This search looks among 11 crystals of space group P-6m2 that contain selenium for an elastic constant C13 of 36.3 GPa within 0.6 GPa. Each candidate is calculated in turn with PBEsol in VASP 6.6.1. Earlier calculations already provide formation energy for all candidates, summarised in this table.

```
candidate   formation energy (eV/atom)
Ba3Te2Se                         −1.78
Y2Se2S                           −1.70
Y4AsPSe3                         −1.41
AlGaIn2Se6                       −0.46
Ca3Te2Se                         −1.69
Y4P2Se3                          −1.38
MgCdSe2                          −0.82
Y4As2Se3                         −1.43
MgPbSeS                          −0.87
Pb3Te2Se                         −0.37
Mg3ZnSe4                         −1.00
```

Among crystals of space group P-6m2 that contain selenium, a higher formation energy has mostly gone with a higher elastic constant C13 in earlier results, and the choice here follows this. For the first candidate, MgCdSe2, the elastic constant C13 comes out at 33.7 GPa. Too low. Next is AlGaIn2Se6, whose formation energy of −0.46 eV/atom is higher, with a result of 36.4 GPa. With this result the crystal that was looked for has been found.